Task: determine the biaxial strain in the (0001) plane for which the volume per atom of BaSr3F8 (R-3m) equals 16.846 Å³ to within 0.020 Å³, using PET-MAD-S 1.6+D3(BJ) calculations in UPET. Restrict the search to -1, -0.5, 0, +0.5 and +1 %, since these are the only settings at which runs can be carried out.

We start at 0 % and obtain 16.928 Å³. So far the result is too high, and stretching a crystal usually gives it more volume. This points to -1 %, where we obtain 16.747 Å³. A straight line through the two latest results meets the target near -0.45 %, so the next run is at -0.5 %: 16.836 Å³. This falls within the tolerance, which ends the search.